This section searches 11 crystals that contain nitrogen for one with a maximum atomic spin moment of 1.72 μB, to within 0.08 μB. Candidates are calculated one at a time with PBEsol in the unnamed code. Earlier calculations provide the density of states near the Fermi level of each candidate, and the table below summarises them.

\begin{tabular}{lr}
\hline
candidate & DOS within 0.2 eV of the Fermi level (states/eV per atom) \\
\hline
HfCrCN (P4/mmm) & 0.5 \\
Ni8CN (P4/mmm) & 1.5 \\
Na2MnN2 (P-3m1) & 0.4 \\
Fe2Ni2N (P4/mmm) & 1.0 \\
ZrRuN (P4/nmm) & 0.9 \\
ZrRuN2 (P4/mmm) & 0.7 \\
ZrCrN2 (P4/mmm) & 0.4 \\
ZrVN2 (P4/mmm) & 0.7 \\
Gd4BiSbN4 (P4/mmm) & 0.6 \\
Ti3CrN4 (C2/m) & 0.4 \\
Nb4CrN5 (I4/mmm) & 0.5 \\
\hline
\end{tabular}

The choice was guided by a trend seen in earlier results for crystals that contain nitrogen, namely that a higher density of states near the Fermi level mostly comes with a smaller maximum atomic spin moment.

For Gd4BiSbN4, the first candidate, the maximum atomic spin moment is 6.72 μB. The value exceeds the target, and the search therefore moves to a higher density of states near the Fermi level. For Ni8CN, with a density of states near the Fermi level of 1.5 states/eV per atom, the result is 0.64 μB. Since the result lies below the target, the next candidate should have a lower density of states near the Fermi level. This is Fe2Ni2N, with 1.0 states/eV per atom, and its calculation gives 2.14 μB. At this point the search comes to an end without a match. Taken together, the results so far and the rule that guided the search place the wanted crystal at a density of states near the Fermi level between 1.0 states/eV per atom and 1.5 states/eV per atom, yet none of the candidates not yet tried falls in that interval. The closest result was that of Fe2Ni2N, at 2.14 μB.